We want the mean nearest-neighbour distance of AlBiO3 (cubic perovskite) to come to 2.024 Å, within 0.001 Å, and ask which pressure achieves this. The answer comes from PBEsol+D3 calculations in SIESTA 5.4.2. Only the settings 0, 2.5, 5 and 10 GPa are open to calculation, and no values in between can be tried.

The search opens with a run at 0 GPa, which gives 2.032 Å. So far the value is too high. Physics gives a clear hint here: pressure usually brings the atoms closer together. Following that hint, we move to 2.5 GPa and obtain 2.024 Å. This meets the tolerance, and no further runs are needed.